This section searches 15 crystals that contain bismuth for one with a formation energy of -2.987 eV/atom, to within 0.100 eV/atom. Candidates are calculated one at a time with r2SCAN in VASP 6.6.1.

Earlier calculations provide the mean nearest-neighbour distance of each candidate, and the table below summarises them.

\begin{tabular}{lrr}
\hline
candidate & structure & mean nearest-neighbour distance (Å) \\
\hline
LaAl2BiO6 & P4/nbm & 2.017 \\
NbBiTe4 & Imma & 2.862 \\
In2BBi2P & I-4m2 & 2.525 \\
SrAl2Bi2 & P6\_3/mmc & 2.839 \\
LuV2BiO8 & I-4 & 1.836 \\
NaBiO3 & R-3 & 2.149 \\
TiFeBi2O6 & R-3 & 2.071 \\
Ag3Bi2PSe6 & P-3m1 & 2.828 \\
AgHgBiS3 & Cc & 2.478 \\
InAu2Bi3 & P4/mmm & 3.175 \\
AlRuBi2O6 & R3 & 2.019 \\
InNi3Bi & P-6m2 & 2.522 \\
Ba2Ca2BiSbS & I4mm & 3.030 \\
InCu2Pd2SnBi2 & P3m1 & 2.689 \\
AlIn4BBi4P2 & C222 & 2.543 \\
\hline
\end{tabular}

Earlier results for crystals that contain bismuth indicate that a larger mean nearest-neighbour distance mostly goes together with a higher formation energy. The choice of candidates was based on this. The search begins with AgHgBiS3, for which the calculation gives -0.268 eV/atom. The value exceeds the target, and the search therefore moves to a smaller mean nearest-neighbour distance. For LaAl2BiO6, with a mean nearest-neighbour distance of 2.017 Å, the result is -2.981 eV/atom. Since this lies within the tolerance, the crystal in question is the one sought, and the search stops after two runs.